The aim is to find the strain along [010] under uniaxial stress at which the volume per atom of Ta2W3MoN6 (Amm2) equals 10.403 Å³ to within 0.010 Å³. Calculations were performed with PET-MAD-S 1.6 in UPET 0.3.1. The computed settings are restricted to 0, +1.5, +3 and +4.5 %.

A first run was made at 0 %. It gives 10.340 Å³. The value obtained so far is too low, and stretching a crystal usually gives it more volume. The search therefore moved to +1.5 %, where the result is 10.403 Å³. This value lies within the tolerance of the target, and the search stops here.